This part of the data set asks which of 16 bismuth-doped crystals that contain carbon has a change in volume per atom of 2.86 %, within 0.10 %. The change in volume per atom is calculated for one candidate at a time with PBEsol in the unnamed code.

Previous calculations provide the distance to the site's neighbours of each candidate. They are summarised in the table below.

| candidate | crystal structure | defect | mean distance to neighbours (Å) |
|---|---|---|---|
| NbC | rock salt | Bi-doped, cell of 32 atoms | 2.33 |
| Ti4HgPbC2 | P-6m2 | Bi-doped, cell of 32 atoms | 3.07 |
| Zr3HfCN3 | Amm2 | Bi-doped, cell of 32 atoms | 2.41 |
| WMoSi4C6 | P3m1 | Bi-doped, cell of 48 atoms | 2.20 |
| Si4GeSnC4 | I-4 | Bi-doped, cell of 40 atoms | 2.49 |
| Hf2CN | P-3m1 | Bi-doped, cell of 36 atoms | 2.45 |
| Ti3Nb2CN4 | Cm | Bi-doped, cell of 30 atoms | 2.32 |
| AgCSN | C2/c | Bi-doped, cell of 32 atoms | 2.23 |
| Si3Ge2SnC2 | P3m1 | Bi-doped, cell of 32 atoms | 2.55 |
| Ti3NbCN3 | R3m | Bi-doped, cell of 32 atoms | 2.30 |
| HfSiC2 | Cmc2_1 | Bi-doped, +1.5% biaxial strain in the (10-10) plane, cell of 32 atoms | 2.29 |
| HfC | rock salt | Bi-doped, cell of 32 atoms | 2.41 |
| SiC | R3m | Bi-doped, cell of 40 atoms | 2.15 |
| TaNb2C3 | P2/m | Bi-doped, cell of 24 atoms | 2.35 |
| TaW2C | R-3m | Bi-doped, cell of 28 atoms | 3.00 |
| Si2Ge2SnC | P3m1 | Bi-doped, −2% biaxial strain in the (0001) plane, cell of 24 atoms | 2.57 |

Within bismuth-doped crystals that contain carbon, previous results show an opposite trend between the two properties: as the distance to the site's neighbours increases, the change in volume per atom mostly decreases. The next candidate is chosen with this in mind.

The first candidate is Bi-doped Ti4HgPbC2, and its change in volume per atom comes out as 0.22 %. To bring the result up, the search picks a crystal with a smaller distance to the site's neighbours: Bi-doped Si4GeSnC4 (2.49 Å). It gives 1.63 %. That is below the target. The next candidate therefore has a smaller distance to the site's neighbours: Bi-doped AgCSN, at 2.23 Å, which gives 3.71 %. A linear estimate from the last two results places the target near a distance to the site's neighbours of 2.34 Å. The closest remaining candidate is Bi-doped NbC, at 2.33 Å. It gives 2.87 %. Bi-doped NbC gives 2.87 %, which meets the target of 2.86 %. In all, four runs were made.